## Searching point defects in crystals that contain gold for a chosen change in volume per atom

Among 9 point defects in crystals that contain gold, we search for one whose change in volume per atom equals -0.265 % to within 0.030 %. Each candidate is calculated in turn with PBE in SIESTA. The distance to the site's neighbours of every candidate is already known from earlier calculations and is collected below.

| candidate | crystal structure | defect | mean distance to neighbours (Å) |
|---|---|---|---|
| AuBiO3 | Ama2 | 8.33% N | 2.006 |
| LuInAu2 | Heusler | 12.5% Sc | 2.937 |
| La2AuPt | Amm2 | 8.33% Sr | 3.229 |
| Au | Cmcm | 12.5% Ag, +0.8% biaxial strain in the (11-20) plane | 2.960 |
| CuAu5Sn6 | P-3m1 | 6.67% Pd | 2.834 |
| CuAuSn2 | P3m1 | 5.56% In | 2.791 |
| Li3Au | Fm-3m | Ni-doped, cell of 32 atoms | 2.643 |
| LaAuSn | P6_3mc | 16.7% Li, +1.2% biaxial strain in the (0001) plane | 3.066 |
| Au5Sn | R32 | Cd-doped, cell of 24 atoms | 2.956 |

For point defects in crystals that contain gold, earlier results indicate that the change in volume per atom is mostly larger where the distance to the site's neighbours is larger. This relation helps in choosing which candidate to try.

Starting with CuAu5Sn6 with 6.67% Pd, we obtain a change in volume per atom of -0.855 %. As the value is too low, the next candidate should have a larger distance to the site's neighbours. For LaAuSn with 16.7% Li, with 3.066 Å, the calculation gives -0.040 %. From a linear estimate based on the last two results, the target should lie at a distance to the site's neighbours near 3.002 Å. The nearest remaining candidate, Au with 12.5% Ag at 2.960 Å, gives -0.254 %. That crystal meets the target within the tolerance, so the search concludes here, having taken three runs.